Tuning the mean nearest-neighbour distance of SiGe3 (P-4m2) by strain along [001] under uniaxial stress

To establish the strain along [001] under uniaxial stress that gives SiGe3 (P-4m2) a mean nearest-neighbour distance of 2.4831 Å, within 0.0005 Å, a series of GFN1-xTB calculations is run in tblite 0.8.0. Calculations are available only at -1, 0, +1 and +2 %.

Starting at -1 %, the calculation gives 2.4773 Å.
The value obtained so far is too low. Since stretching a crystal usually moves its atoms apart, the next setting is 0 %, which gives 2.4801 Å.
A straight line through the two most recent results suggests the target near +1.1 %. The closest available setting is at +1 %, and there the value is 2.4832 Å.
The value is thus close enough to the target of 2.4831 Å, and the search concludes.